The goal is a surface energy of 1.081 J/m², within 0.040 J/m². We test 14 films that contain tin one by one, using PET-MAD-S 1.6 in UPET 0.3.1.

Earlier calculations provide the following values of mean nearest-neighbour distance.

| candidate | crystal structure | film | mean nearest-neighbour distance (Å) |
|---|---|---|---|
| Cu3Sn(100) | Pmmn | 4.3 Å | 2.579 |
| SiSn2Pb(010) | P2_1/m | 4.4 Å | 2.759 |
| LiCdSn(11-20) | P6_3/mmc | 7.2 Å | 2.932 |
| PbSnS2(10-10) | R-3m | 8.3 Å | 2.658 |
| SnC(001) | Pnnm | 7.1 Å | 1.829 |
| InCu2Au2Sn(100) | I4mm | 6.0 Å | 2.654 |
| GeSn4Te4Se(11-20) | R3m | 8.7 Å | 2.865 |
| GeSn4C3(11-20) | R3m | 9.4 Å | 2.213 |
| CdSnO3(001) | Pnma | 8.3 Å | 2.086 |
| Ge2SnTe2S(010) | Cm | 8.4 Å | 2.605 |
| SnPb2TeSe2(010) | Imm2 | 6.2 Å | 2.824 |
| SnSb(100) | P4/mmm | 15.5 Å | 2.974 |
| PdSn(100) | Pnma | 9.1 Å | 2.673 |
| TiSnS4(110) | Imma | 10.0 Å | 2.387 |

In earlier results for films that contain tin, a lower surface energy mostly comes with a larger mean nearest-neighbour distance. Candidates are chosen with this in mind. For SnSb(100), the first candidate, the surface energy is 0.356 J/m². Below the target, the search moves to a smaller mean nearest-neighbour distance and takes TiSnS4(110) (2.387 Å). This gives 0.424 J/m². Since this is too low, a crystal with a smaller mean nearest-neighbour distance is taken next: CdSnO3(001), with a mean nearest-neighbour distance of 2.086 Å, which gives 1.369 J/m². A straight line through the last two results puts the target at a mean nearest-neighbour distance of about 2.178 Å. Of the remaining candidates, GeSn4C3(11-20) comes nearest, at 2.213 Å. It gives 1.089 J/m². This is the crystal sought. In total, four runs were made.